# Selecting among crystals that contain nickel by volume per atom

The question is which of 12 crystals that contain nickel has a volume per atom of 11.92 Å³, within 0.10 Å³. The volume per atom is calculated with PBE in VASP 6.6.1, for one candidate at a time.

The table lists each candidate with its mean atomic mass, which is already known.

```json
[
  {"candidate": "LaMnNi4Sn (P6_3/mmc)", "mean atomic mass (u)": 78},
  {"candidate": "NiPtRu2 (P3m1)", "mean atomic mass (u)": 114},
  {"candidate": "Mn3Ni2Si (Fd-3m)", "mean atomic mass (u)": 52},
  {"candidate": "Co2NiAs (I-4)", "mean atomic mass (u)": 63},
  {"candidate": "NbNi3 (Cu3Au type)", "mean atomic mass (u)": 67},
  {"candidate": "FeNiSi4 (R-3m)", "mean atomic mass (u)": 38},
  {"candidate": "BaNiSeO (Cmcm)", "mean atomic mass (u)": 73},
  {"candidate": "Tm2Ga2Ni15 (R-3m)", "mean atomic mass (u)": 71},
  {"candidate": "Ni5Ag2 (C2/m)", "mean atomic mass (u)": 73},
  {"candidate": "AlIn3Ni2Cu2 (I4mm)", "mean atomic mass (u)": 77},
  {"candidate": "NiSe (rock salt)", "mean atomic mass (u)": 69},
  {"candidate": "Ni3PdSi4 (Pmc2_1)", "mean atomic mass (u)": 49}
]
```

The choice is guided by earlier results. For crystals that contain nickel, those with a higher mean atomic mass mostly show a larger volume per atom. NbNi3 is the first candidate. Its volume per atom is 12.49 Å³. This is too high. So the next candidate should have a lower mean atomic mass. It is Co2NiAs, with a mean atomic mass of 63 u. It gives 11.97 Å³. That matches the target. No further crystal needs to be checked.